Our question is which of 13 crystals that contain vanadium has a formation energy of -0.3095 eV/atom, allowing a tolerance of 0.0500 eV/atom. We calculate the formation energy with PBEsol in VASP 6.6.1, one candidate after another. Earlier calculations have already provided the mean nearest-neighbour distance for every candidate, as shown in the table below.

\begin{tabular}{lr}
\hline
candidate & mean nearest-neighbour distance (Å) \\
\hline
Ta3V3C2N (P3) & 2.051 \\
VRh3 (Cu3Au type) & 2.655 \\
TiV4Mo (F-43m) & 2.600 \\
VCu3O4 (I-42m) & 1.857 \\
VPtTe4 (P2/m) & 2.684 \\
NbV2B6 (R-3m) & 1.933 \\
BiVO4 (I4\_1/amd) & 1.828 \\
VNiCu (Imm2) & 2.484 \\
V4Si7Ge (C2) & 2.456 \\
Ti2VFe3 (P-3m1) & 2.473 \\
VSiGe (P4mm) & 2.573 \\
VCr5Co4 (P4/mmm) & 2.439 \\
Ca3VN3 (Cmcm) & 2.068 \\
\hline
\end{tabular}

We can let earlier results guide the search. Among crystals that contain vanadium, those with a larger mean nearest-neighbour distance have mostly also shown a higher formation energy. A first calculation for BiVO4 gives -2.0500 eV/atom. Since the result is too low, the next candidate should have a larger mean nearest-neighbour distance. VPtTe4, at 2.684 Å, gives -0.2872 eV/atom. Since this result falls within the tolerance, we have found the crystal that matches -0.3095 eV/atom, after two runs.